I wanted to find out which of 13 crystals of space group R-3m that contain tellurium had a mean nearest-neighbour distance of 2.86 Å, within 0.02 Å. The candidates were calculated one at a time with r2SCAN in VASP. The table below gives the mean atomic mass of every candidate, which was known before the search.

```
candidate,mean atomic mass (u)
In6Te,116.6
In2TeSe,109.1
KTe2Se6,85.3
Sc2GeTe2Se2,82.2
CuBiTe2,131.9
AgSbTe2,121.2
NaLaTe2,104.3
SnPbTe2,145.3
In2PTe,97.1
In2TeN,92.8
CsTe2Se6,95.8
CsBiTe2,149.3
LaCuTe2,114.4
```

Among crystals of space group R-3m that contain tellurium, a higher mean atomic mass had mostly come with a larger mean nearest-neighbour distance in earlier results, so this trend was followed when picking candidates.

For the first candidate, SnPbTe2, the mean nearest-neighbour distance was 3.21 Å. Since the result was above the target, I moved to a lower mean atomic mass and took LaCuTe2 (114.4 u). This gave 3.03 Å. From a straight line through the last two results, the target corresponded to a mean atomic mass of about 85.2 u. Among the candidates left, KTe2Se6 was nearest at 85.3 u. Its result was 2.70 Å. A linear estimate from the last two results placed the target at a mean atomic mass of about 99.4 u. The nearest candidate left was In2PTe (97.1 u), which gave 2.85 Å. This crystal was therefore the one sought, found after four runs.